Which of 8 crystals of space group P4mm that contain nitrogen has a density of 8.160 g/cm³, within 0.100 g/cm³? We calculate the density with rev-vdW-DF2 in VASP, one candidate at a time. The following table gives the known mean atomic mass for every candidate.

```
candidate	mean atomic mass (u)
Hf3Nb3CN5	74.69
Ta3Nb3CN5	75.30
MoBiN3	69.39
TiNbCr2N2	45.46
NbCr2WN2	68.13
NbCr2MoN2	53.48
Nb3Mo3CN5	54.05
HfNbCr2N2	67.23
```

We can use what earlier results tell us about crystals of space group P4mm that contain nitrogen. In these, the ones with a higher mean atomic mass mostly also have a higher density, and this steers the search. Starting with NbCr2WN2, we find a density of 10.375 g/cm³. We are too high, which points to a crystal with a lower mean atomic mass. With 54.05 u, Nb3Mo3CN5 fits, and it gives 8.520 g/cm³. From a straight line through the previous two results, the target should sit at a mean atomic mass near 51.32 u. The best match left is NbCr2MoN2, whose mean atomic mass is 53.48 u, and it gives 8.159 g/cm³. With that, this crystal meets the target of 8.160 g/cm³, and no further candidates need checking.